At which biaxial strain in the (0001) plane does the effective hole mass of Al3Ga5Se6S2 (P3m1) reach 0.325 mₑ, to within 0.007 mₑ? Calculations with LDA in CP2K 2026.2 answer the question. The atomic positions and cell shapes were taken from PBE+D3(BJ) relaxations done beforehand. The available runs cover -1, 0, +1 and +2 % and nothing in between.

We start at 0 % and obtain 0.294 mₑ. To see which way the value moves after a first result that is too low, we add a run at +2 % and obtain 0.191 mₑ. A linear estimate based on the last two runs lands at about −0.6 %, so the next run uses −1 %, the nearest available setting. It gives 0.329 mₑ. The value meets the target of 0.325 mₑ within the tolerance. The search is complete after three runs.